The question was at which biaxial strain in the (0001) plane the mean nearest-neighbour distance of VGe2Sb (R3m) reached 2.5749 Å, within 0.0008 Å. I answered it with calculations using PET-OMAD-S in UPET. The calculations could only be run at -1.6, -0.8, 0, +0.8 and +1.6 %.

My first run was at 0 %. It gave 2.5696 Å. Since stretching a crystal usually moves its atoms apart and the current value was too low, the next run went to +1.6 %. That run gave 2.5800 Å. From a linear estimate based on the last two runs, the target lay at about +0.82 %. I used +0.8 %, the nearest setting available, and got 2.5746 Å. With that run inside the tolerance, the search was complete after three runs.

Below is the full list of runs, in the same order as they were made.

```json
[
  {"strain (%)": 0, "mean nearest-neighbour distance (Å)": 2.5696},
  {"strain (%)": 1.6, "mean nearest-neighbour distance (Å)": 2.5800},
  {"strain (%)": 0.8, "mean nearest-neighbour distance (Å)": 2.5746}
]
```